**Finding the pressure at which H15C14SO (P-1) reaches a target minimum optical phonon frequency**

The goal is a minimum optical phonon frequency of 48.93 cm⁻¹ for H15C14SO (P-1), within 0.90 cm⁻¹, by adjusting the pressure. The runs below were done with r2SCAN+D3(BJ) in the unnamed plane-wave code. Runs can be set up at 0, 1, 2 and 4 GPa, but not at any setting other than these.

The first run, at 0 GPa, gives 36.70 cm⁻¹.

The first run used a setting at one end of the range, and its value came out too low. That leaves only the settings on one side, so the next run uses 1 GPa. It gives 45.19 cm⁻¹.

The change was in the right direction, only too small. Continuing to 2 GPa gives 48.93 cm⁻¹.

That falls within the tolerance around the target, which ends the search.